The transverse speed of sound of crystals of space group P3m1 compared with a target value

Among 15 crystals of space group P3m1, a crystal with a transverse speed of sound of 1.18 km/s, within 0.09 km/s, is sought. Calculations with MACE-MPA-0 in MACE 0.3.16 are carried out for one candidate after another.

Listed below, for each candidate, is the mean nearest-neighbour distance as obtained in earlier calculations.

| candidate | mean nearest-neighbour distance (Å) |
|---|---|
| LiInTe2 | 2.753 |
| Co3Ni4Si4 | 2.298 |
| TlAgSe2 | 2.653 |
| Ta4SnPbC4 | 2.172 |
| MgHfN2 | 2.087 |
| TaNb3SiC3 | 2.272 |
| MgZn4CdO6 | 2.015 |
| InNi2CuSb | 2.533 |
| AlGa3PN3 | 2.001 |
| AlB2Sb2As | 2.243 |
| WMoGeC | 2.313 |
| CoNiIrSi6 | 2.337 |
| TiWC | 2.107 |
| ZrHfNb2N4 | 2.236 |
| TaVC | 2.103 |

Among crystals of space group P3m1, a larger mean nearest-neighbour distance has mostly been found together with a lower transverse speed of sound in earlier results, and the selection was guided accordingly.

Ta4SnPbC4 is calculated first. A transverse speed of sound of 1.45 km/s is obtained. Since the value is too high, a candidate with a larger mean nearest-neighbour distance is chosen. AlB2Sb2As (2.243 Å) gives 2.83 km/s. Contrary to the rule of thumb, AlB2Sb2As lies further from the target. The mean nearest-neighbour distance alone therefore does not decide the result, and the search goes on. A crystal with a larger mean nearest-neighbour distance is required, as the last value is too high. TlAgSe2, whose mean nearest-neighbour distance is 2.653 Å, yields 1.12 km/s. The target of 1.18 km/s is matched within the tolerance by this crystal, and the search was closed after three runs.